The biaxial strain in the (100) plane at which Ti2NbRu4Mo (Pmmm) attains a specified mean nearest-neighbour distance

The aim is to find the biaxial strain in the (100) plane at which Ti2NbRu4Mo (Pmmm) attains a mean nearest-neighbour distance of 2.6509 Å (tolerance 0.0010 Å). Calculations with PET-MAD-S 1.6 in UPET are used to answer this. Only the settings -3.6, -2.4, -1.2 and 0 % are accessible to the calculations.

The run at 0 % returns 2.6608 Å.

At this stage the result is too high. It is known that stretching a crystal usually moves its atoms apart. The search therefore moves to −2.4 %, where the value is 2.6435 Å.

From the last two runs, a linear estimate puts the target at approximately −1.4 %. The nearest setting that can be used is −1.2 %, which gives 2.6511 Å.

The target is thereby reached within the tolerance, which ends the search after a total of three runs.